### Finding the share of Ga replaced by In that gives Al2Ga3N5 (Cm) a chosen band gap

At which share of Ga replaced by In does the band gap of Al2Ga3N5 (Cm) reach 1.344 eV, to within 0.100 eV? We answer this with PBEsol calculations in VASP. We can run the calculations at 0, 33.3, 66.7 and 100 %, and at no other settings.

Our first run is at 0 %. It yields 2.549 eV.
Starting from an extreme setting gave a value that is too high. That leaves settings on one side only, and the next run, with 66.7 %, gives 1.120 eV.
With the target between the results at 0 % and 66.7 %, we choose 33.3 % next and obtain 1.641 eV.
There is no setting that works here. The target of 1.344 eV falls between the results for 33.3 % and 66.7 %, two neighbouring settings, and both miss it by more than the tolerance. 66.7 % is nearer, at 1.120 eV. A straight-line estimate gives about 52 %.

Here is the full list of runs, kept in the order in which they were made.

| share replaced (%) | band gap (eV) |
|---|---|
| 0 | 2.549 |
| 66.7 | 1.120 |
| 33.3 | 1.641 |